Which of these 13 crystals of space group R3m that contain nitrogen has a density of 14.386 g/cm³, to within 0.300 g/cm³? We find out by calculating candidates one after another with PET-OMAD-S in UPET.

We already have the mean atomic mass for all candidates, as shown in the table.

| candidate | mean atomic mass (u) |
|---|---|
| Ga4InN5 | 46.37 |
| In2SbN | 91.35 |
| Ti3Ta2Nb2N7 | 56.38 |
| ZrMoCN | 53.30 |
| ZrHfTi2N4 | 52.68 |
| AlInSbN | 69.39 |
| AlBSbN | 43.39 |
| NbVCN | 42.47 |
| Hf2NbN2 | 95.58 |
| GaInN2 | 53.14 |
| HfTaCN | 96.36 |
| Ga2AsN | 57.09 |
| AlInB2N4 | 27.43 |

The choice is guided by earlier results for crystals of space group R3m that contain nitrogen, where a higher mean atomic mass usually came with a higher density. Our first run is on NbVCN, which gives 7.223 g/cm³. Since the value is too low, we try HfTaCN, which has a higher mean atomic mass of 96.36 u. Result: 14.250 g/cm³. This is the crystal we were looking for, so the search stops after two runs.